Sought: a crystal among 11 films with (100) faces that contain selenium whose ionisation energy is 5.269 eV, within 0.040 eV. The ionisation energy is obtained with PBE in GPAW, for one candidate at a time. Values of the mean nearest-neighbour distance from earlier calculations are given below for all candidates.

| candidate | crystal structure | film | mean nearest-neighbour distance (Å) |
|---|---|---|---|
| Pb5Se4S(100) | Immm | 4.4 Å | 2.824 |
| MgHg2Te2Se(100) | I-4m2 | 6.9 Å | 2.738 |
| Ge4Se5S3(100) | C2 | 10.2 Å | 2.315 |
| GeSe2(100) | Fdd2 | 12.8 Å | 2.374 |
| TeSe(100) | C2 | 11.0 Å | 2.520 |
| Pb2SeS(100) | Pmmn | 8.6 Å | 2.775 |
| ScSnSe2I(100) | I-4m2 | 6.8 Å | 2.703 |
| Zn2CdSeS2(100) | Imm2 | 4.0 Å | 2.323 |
| GaInTeSe(100) | C2 | 4.2 Å | 2.672 |
| SnPbSe2(100) | P4/nmm | 4.3 Å | 2.813 |
| Cd5Te2Se3(100) | Imm2 | 6.8 Å | 2.668 |

Earlier results for films with (100) faces that contain selenium show that those with a larger mean nearest-neighbour distance mostly have a lower ionisation energy. This was used to guide the choice of candidates.

1. The search begins with Zn2CdSeS2(100), which gives 5.830 eV.
2. Since the value is too high, a candidate with a larger mean nearest-neighbour distance is chosen. GaInTeSe(100) (2.672 Å) gives 5.288 eV.

The target 5.269 eV is thereby met, so this crystal was taken as the one looked for.